**A search among crystals that contain lithium for a chosen density**

Goal: a density of 2.02 g/cm³, to within 0.20 g/cm³. The candidates are 9 crystals that contain lithium. r2SCAN calculations in the unnamed plane-wave code are run for one at a time.

The table lists the known mean atomic mass of each candidate:

```
candidate   structure  mean atomic mass (u)
LiCo2Si       Heusler                  38.2
Li3N           P6/mmm                   8.7
LiGa2CuTe4      I-42m                  90.0
Li2TaPO6          R-3                  32.2
Li9BiSb2         Immm                  42.9
Li3N        ReO3 type                   8.7
NaLiO2           P3m1                  15.5
KNa2LiO2         I4mm                  20.7
Li2ClF           P3m1                  17.1
```

For crystals that contain lithium, earlier results help. When the mean atomic mass is higher, the density is mostly higher as well. The choice follows this trend. First up: Li9BiSb2, with a density of 3.97 g/cm³. Too high. We move to a lower mean atomic mass and pick KNa2LiO2 (20.7 u). The result is 2.13 g/cm³. That is close enough to 2.02 g/cm³. The search ends after two runs.